### Setting the strain normal to the plane of TaNbO5 (P2/m) by adjusting the biaxial strain in the (001) plane

We want the biaxial strain in the (001) plane at which TaNbO5 (P2/m) has a strain normal to the plane of -0.16 %, give or take 0.06 %, and find it with PBEsol in VASP. The runs are restricted to -2.4, -1.2, +1.2 and +2.4 %. No other settings can be used.

Starting at +2.4 %, the result is -0.35 %.

The value so far is too low. Since a crystal that is stretched in a plane usually gets thinner across it, the next run moves to -1.2 %, which gives 0.38 %.

On a straight line through the two most recent points, the target would be met at about +1.5 %. The closest available setting, +1.2 %, gives -0.16 %.

The result lies within the tolerance, which ends the search after three runs.